Band gap of K2PtC2 (P-3m1) as a function of biaxial strain in the (11-20) plane

The search described here concerns the biaxial strain in the (11-20) plane at which the band gap of K2PtC2 (P-3m1) attains 1.030 eV, allowing a deviation of 0.009 eV. It relies on calculations with PBEsol, run in GPAW 26.7.0. For this purpose, computations are limited to the values 0, +1.5, +3 and +4.5 %.

The starting point is 0 %, which gives 0.906 eV. The search began at the edge of the range of settings, where the computed value proved too low. All remaining candidates lie on a single side, and among them +3 % is examined next, with a result of 1.032 eV. The target is thereby reached within the tolerance, and the search closes after two runs. Interpolation between the runs places the exact value of 1.030 eV at about +2.95 %.